Screening crystals that contain lanthanum for a wanted density

Out of 12 crystals that contain lanthanum, which one has a density of 6.127 g/cm³, to within 0.100 g/cm³? I calculated the candidates one by one with MACE-MPA-0 in MACE. Each candidate's mean atomic mass is known beforehand and shown below.

```
candidate   structure  mean atomic mass (u)
La5Pb3       P6_3/mcm                   165
La2SnPbSe6       I4/m                   108
La3Al2RuO9       Cmmm                    48
LaSc3O6          P3m1                    37
LaNbC2         P4/mmm                    64
LaPbB12        P4/mmm                    34
LaNi5          P6/mmm                    72
LaFe2Ge2       I4/mmm                    79
La2YAl3O9      P4/mmm                    39
Ba2LaTaO6      P4/mmm                    69
La2BiO2        I4/mmm                   104
La2AlBiO6       P-6m2                    61
```

Earlier results for crystals that contain lanthanum suggest that a higher mean atomic mass usually goes with a higher density, and we use that to guide the choice.

First up is La2BiO2, and its density is 7.314 g/cm³. Since the result is too high, I moved to a crystal with a lower mean atomic mass, namely LaNbC2 (64 u), which gives 7.130 g/cm³. The value is above the target. A crystal with a lower mean atomic mass is needed, so I took LaPbB12 (mean atomic mass of 34 u), and it gives 5.354 g/cm³. The linear estimate from the last two results is a mean atomic mass of roughly 47 u. La3Al2RuO9, with 48 u, is the closest of those left, and its result is 6.833 g/cm³. Drawing a straight line through the last two points, the target corresponds to a mean atomic mass near 41 u. The nearest remaining crystal is La2YAl3O9 (39 u), which gives 6.049 g/cm³. That is within tolerance, so this crystal is the answer to the search.